For BaAgRhAs2 (I-4m2), I searched for the biaxial strain in the (001) plane that sets its in-plane stress to −0.94 GPa, within 0.20 GPa, using PBE in GPAW. Only the following settings could be computed: -3, -1.5, +1.5 and +3 %.

At −3 %, the result is −1.92 GPa. So far the value was too low. It is well established that more stretching needs more tensile stress, so the next setting to try was −1.5 %, and it gave −0.86 GPa. That is close enough to the target of −0.94 GPa, so the search ends after two runs.